The question was which of 14 crystals that contain gallium had a minimum direct gap of 1.3 eV, within 0.1 eV. We calculated the minimum direct gap one candidate at a time, with r2SCAN+D3(BJ) in VASP.

The table below gave the formation energy for every candidate, taken from earlier calculations.

```
candidate    structure  formation energy (eV/atom)
GaIn3Te4            Pm                      -0.429
GaTe               R3m                      -0.416
Ga4PN3           P-6m2                       0.234
Ga2TeSe          P-3m1                      -0.517
GaB4As2N3           Cm                      -0.273
Ga5In3Se6S2       P3m1                      -0.676
AlGa2BP4          Pmm2                       0.113
GaIn3S4           P3m1                      -0.740
ZnGa2S4           R-3m                      -0.864
GaAlAs2             Cm                      -0.511
GaN           wurtzite                      -0.727
GaInO3        P6_3/mmc                      -2.037
Ga2Ge4O11          P-1                      -1.850
Ga4Se3S             Cm                      -0.710
```

Earlier results for crystals that contain gallium showed that those with a higher formation energy mostly had a smaller minimum direct gap. We used that to guide the choice.

1. We started with GaTe, which gave 1.1 eV.
2. The value was too low. Next came Ga5In3Se6S2, a crystal with a lower formation energy (-0.676 eV/atom), and it gave 1.2 eV.

That matched the target of 1.3 eV, and the search ended after two runs.